Setting the mean nearest-neighbour distance of Rb2HgO2 (I4/mmm) by adjusting the biaxial strain in the (110) plane

Using PBEsol in VASP, we look for the biaxial strain in the (110) plane that brings the mean nearest-neighbour distance of Rb2HgO2 (I4/mmm) to 2.239 Å, within 0.002 Å. The runs are restricted to -3, -2, -1 and 0 %. No other settings can be used.

We start at 0 %, which gives 2.287 Å.

The value so far is too high. Since stretching a crystal usually moves its atoms apart, the next run moves to −1 %, which gives 2.270 Å.

From a straight line through the last two runs, the target should lie near −2.8 %. A run at −3 %, the nearest setting on offer, gives 2.239 Å.

This meets the target of 2.239 Å within the tolerance, so no further runs are needed.